# Pressure as a route to a target Young's modulus in LiF (rock salt)

At which pressure does the Young's modulus of LiF (rock salt) reach 182 GPa, within 5 GPa? Calculations with PET-OMAD-S in UPET answer this. The available settings are 0, 5, 10, 15 and 20 GPa, and no others can be run.

The first run, at 0 GPa, gives 138 GPa. The result of the first run, taken at an end of the available settings, is too low. This leaves the settings on one side only. With 10 GPa, the calculation gives 184 GPa.

That lies within the tolerance around the target of 182 GPa. The search stops here. Between the runs, the value would be exactly 182 GPa at about 9.57 GPa, by interpolation.